Calculations with PBEsol in the unnamed plane-wave code are used to determine the strain along [110] under uniaxial stress at which LaC2 (I4/mmm) reaches a Drude plasma energy of 5.82 eV, allowing a deviation of 0.01 eV. Calculations are available only at -1, 0, +1 and +2 %, so the answer can be given only in terms of these settings.

The first run, at +2 %, gives 5.73 eV. With the first run at one end of the range producing a value that was too low, only settings lying on one side were left to examine. Of these, 0 % came next, and the result was 5.81 eV. Since this agrees with the target of 5.82 eV within the tolerance, no further runs are needed.